We have 12 crystals that contain sulfur and want the one whose band gap is 0.47 eV, give or take 0.08 eV. Using mBEEF in VASP 6.6.1, we compute the band gap candidate by candidate. The crystal structures had been relaxed beforehand, using HSE06. Each candidate's mean atomic mass is known in advance, and the table lists it.

| candidate | mean atomic mass (u) |
|---|---|
| In2S3 (Cc) | 65 |
| CuCSN (P6_3mc) | 30 |
| Cu2SiS3 (Cmc2_1) | 42 |
| Cu2SiSeS2 (Imm2) | 50 |
| ZnHg2PbS4 (R3m) | 100 |
| ZnS (P6_3mc) | 49 |
| ScCuS2 (R-3m) | 43 |
| YCuS2 (R-3m) | 54 |
| ZnHgS2 (R3m) | 83 |
| CuInS2 (R-3m) | 61 |
| Zn2Cd2SeS3 (R3m) | 66 |
| AgSbS (Pnma) | 87 |

Earlier results for crystals that contain sulfur show that those with a higher mean atomic mass mostly have a smaller band gap. We use this to guide the choice.

We begin with CuInS2, which gives 1.57 eV. The value is too high. Going to a higher mean atomic mass, the next candidate is AgSbS at 87 u, giving 0.47 eV. This crystal meets the target, and we stop after two runs.